Finding the shear strain between [1-100] and [11-20] that gives MoN (NiAs type) a set Fermi velocity

The task: find the shear strain between [1-100] and [11-20] that gives MoN (NiAs type) a Fermi velocity of 7.274 ×10⁵ m/s, within 0.020 ×10⁵ m/s. We calculate with SCAN in VASP 6.6.1. Before these calculations we relax all structures with PBEsol. Our data set gives results at 0, +2.25, +4.5 and +6.75 % only.

We start at 0 %. The result is 7.447 ×10⁵ m/s. The first run used a setting at one end of the range and gave a value that is too high. Only settings on one side remain. The next run therefore uses +2.25 %, which gives 7.385 ×10⁵ m/s. Fit a straight line to the last two points. It predicts the target at about +6.3 %. At +6.75 %, the nearest setting, we obtain 7.107 ×10⁵ m/s. The last two runs give a linear estimate of about +4.0 %. We choose +4.5 %, the closest setting, and find 7.273 ×10⁵ m/s. The result is within the tolerance, so no further run is needed.